Among 10 crystals that contain nitrogen, we look for one whose volume per atom lies within 0.09 Å³ of 11.00 Å³. The calculations use UPET at the PET-OMAD-S+D3(BJ) level, one candidate at a time.

Below, the candidates are listed together with their mean atomic mass, which is known beforehand.

```
candidate  structure  mean atomic mass (u)
YSc2AlN4      I4/mmm                  32.7
Al7BN8            Pm                  19.5
ScAlN2          R-3m                  25.0
H2C4SN        P2_1/c                  12.0
InB7N8            Cm                  18.9
MgGeN2         I-42d                  31.2
AlB5N6         P-6m2                  13.8
Al2GaInN4         Cm                  36.8
LuInN2      I4_1/amd                  79.5
ScAlN2          P3m1                  25.0
```

The choice of candidate is guided by earlier results for crystals that contain nitrogen: in these, the mean atomic mass and volume per atom mostly rise together, so a higher mean atomic mass points to a larger volume per atom.

1. For the first candidate, InB7N8, the result is 11.33 Å³.
2. As the value exceeds the target, a crystal with a lower mean atomic mass is chosen next. This is H2C4SN, at 12.0 u, and the result is 10.97 Å³.

The value is close enough to 11.00 Å³, so this is the crystal required.